Which of the crystals that contain cadmium has the wanted band gap

Which of these 10 crystals that contain cadmium reaches a band gap of 1.119 eV? A miss of up to 0.100 eV is allowed. We compute the band gap of one candidate after another, using PBEsol in Quantum ESPRESSO. Structural relaxation was done first, with PBE, not with the method used for the values here. The known values of mean atomic mass for the candidates are as follows.

```
candidate            mean atomic mass (u)
CdPbF4 (R-3m)                          66
ZnCd3Hg2Se5S (P3m1)                   103
SrCd2Sb2 (P-3m1)                      111
CdSb (Pbca)                           117
Mg2Zn3CdO6 (P3m1)                      38
CdHgTeSe (P3m1)                       130
CaCdF4 (R-3m)                          38
CdHg4TeS4 (R3m)                       117
BeCdTeSe (P3m1)                        82
Cd5Te4Se (R3m)                        115
```

Earlier work on crystals that contain cadmium helps here. In those crystals, the band gap mostly falls as the mean atomic mass rises. So we pick candidates accordingly.

We begin with CdHgTeSe. It gives 0.000 eV.

The value falls short. We choose ZnCd3Hg2Se5S next, since its mean atomic mass, 103 u, is lower. It gives 0.000 eV.

A lower mean atomic mass should bring the value up. So we try BeCdTeSe, at 82 u. The result is 1.084 eV.

The search ends here. This crystal is the one.